This search looks for the pressure that brings the maximum zone-centre phonon frequency without LO shift of Na2O (antifluorite) to 278.5 cm⁻¹, with a tolerance of 6.0 cm⁻¹, using PBEsol calculations run in Quantum ESPRESSO. Only the settings 0, 5, 10 and 15 GPa were available for the runs.

Starting at 5 GPa, we obtain 334.7 cm⁻¹. The first value is too high. A run at 15 GPa is needed to establish the direction, and it gives 411.3 cm⁻¹. From a straight line through the latest two values, the target falls at roughly -2.3 GPa. Running the nearest setting, 0 GPa, gives 281.4 cm⁻¹. This lies within the tolerance, which completes the search.